# Crystals that contain sulfur: selection by effective electron mass

Among 13 crystals that contain sulfur, one with an effective electron mass of 1.1 mₑ (tolerance 0.1 mₑ) is sought. Candidates are calculated one by one using HSE06+D3 in VASP.

Earlier calculations give the following values of band gap for the candidates.

```
candidate       structure  band gap (eV)
H4CSN2             Pmc2_1            4.6
H2C5S2N2           P2_1/c            2.5
SiS2            CdI2 type            2.3
Bi3Sb3Te3Se4S2         P1            1.2
H27C17S               P-1            3.6
InSbS                C2/m            1.5
H5C5SN3               P-1            3.1
In2Sb2SeS              Pm            1.5
SiS2               P2_1/c            4.3
SnS2               P2_1/c            3.1
H4CSN2             P2_1/c            5.6
SO2                  Aea2            4.5
PtSn3S8             P-3m1            2.4
```

Earlier results for crystals that contain sulfur show that those with a larger band gap mostly have a larger effective electron mass. This guides the choice of candidates. Starting with In2Sb2SeS, the calculated effective electron mass is 0.4 mₑ. Since the result is below target, PtSn3S8 is chosen for its larger band gap of 2.4 eV. It gives 1.0 mₑ. PtSn3S8 gives 1.0 mₑ, which is within tolerance. The search is complete after two runs.